Finding a crystal with a wanted formation energy among crystals of space group P6_3/mmc that contain gallium

Among 13 crystals of space group P6_3/mmc that contain gallium, we want one with a formation energy of −0.31 eV/atom, accepting a deviation of up to 0.06 eV/atom. The candidates are run one by one with PBE+U in VASP. Earlier calculations already give the volume per atom for every candidate. These values are collected here.

| candidate | volume per atom (Å³) |
|---|---|
| Ga2Co4O7 | 11.64 |
| Gd2Ga3Cu | 19.54 |
| Mn4CrGaO7 | 12.68 |
| EuGaRh2 | 18.53 |
| Ba2EuAl3Ga2 | 27.64 |
| Eu3Al2GaSi3 | 23.67 |
| GaInCo2O5 | 12.21 |
| GaInNi2O5 | 11.92 |
| EuZn5Ga | 18.30 |
| Gd2Ga3Ir | 19.38 |
| EuGa4Pt4 | 19.12 |
| Gd2Ga3Ru | 19.40 |
| Eu2Ga3Ir | 20.90 |

Within crystals of space group P6_3/mmc that contain gallium, earlier results link a larger volume per atom to a higher formation energy in most cases. This relation shapes the choice of candidates.

We started with Eu3Al2GaSi3, which gives −0.46 eV/atom.

The result is below the target, which points to a crystal with a larger volume per atom. Next is Ba2EuAl3Ga2 (27.64 Å³), giving −0.33 eV/atom.

We stop with Ba2EuAl3Ga2, whose result of −0.33 eV/atom is close enough to −0.31 eV/atom. It took two runs.